Looking through crystals that contain oxygen for a given maximum zone-centre phonon frequency without LO shift

Among 11 crystals that contain oxygen, I searched for one with a maximum zone-centre phonon frequency without LO shift of 523.15 cm⁻¹, within 20.00 cm⁻¹. The calculations used MACE-MPA-0+D3(BJ) in MACE, one candidate per run.

The candidates and their known mean atomic mass:

```
candidate   structure  mean atomic mass (u)
Yb2SO          P4/mmm                  98.5
ZnSn5O6            Cm                  62.9
SrCaHf2O6        Cmmm                  58.1
MgHfAl2O6         R32                  35.3
BaCaZr2O6       I-42m                  45.6
TiSiO4           Cmmm                  23.3
Mg2Zn3CdO6         Cm                  37.8
Bi4TeSe4O          Cm                 129.5
YMgGaO4          I4mm                  35.3
La4N2O3          Pnnm                  70.2
Si2SnCO8         P3m1                  26.2
```

Earlier results tell us something about crystals that contain oxygen. When the mean atomic mass is higher, the maximum zone-centre phonon frequency without LO shift is mostly lower. I relied on that.

Yb2SO came first. Its maximum zone-centre phonon frequency without LO shift is 321.15 cm⁻¹. That is too low. So the next candidate has a lower mean atomic mass: La4N2O3, at 70.2 u. It gives 514.19 cm⁻¹. That settles it, after two runs in total.